This search looks for the biaxial strain in the (110) plane at which the minimum optical phonon frequency of ScPdSb (half-Heusler) comes to 159 cm⁻¹, within 1 cm⁻¹. Each run uses PBE in CP2K. Only the values 0, +0.75, +1.5 and +2.25 % can be sampled in the calculations.

The search begins at +1.5 %, which gives 157 cm⁻¹.
Too low so far. To find the direction, a second run is made at 0 %, giving 167 cm⁻¹.
Since the target falls between the values at 0 % and +1.5 %, the next run is at +0.75 %. It gives 162 cm⁻¹.
We found no setting that fits. +0.75 % and +1.5 % are neighbouring settings, and their results bracket the target of 159 cm⁻¹. Both fall outside the tolerance. +1.5 % gives the closest value, 157 cm⁻¹. A straight line between the two results meets the target at about +1.20 %.

The table below lists all runs in the order in which they were made.

| strain (%) | min. optical phonon at Γ (cm⁻¹) |
|---|---|
| 1.5 | 157 |
| 0 | 167 |
| 0.75 | 162 |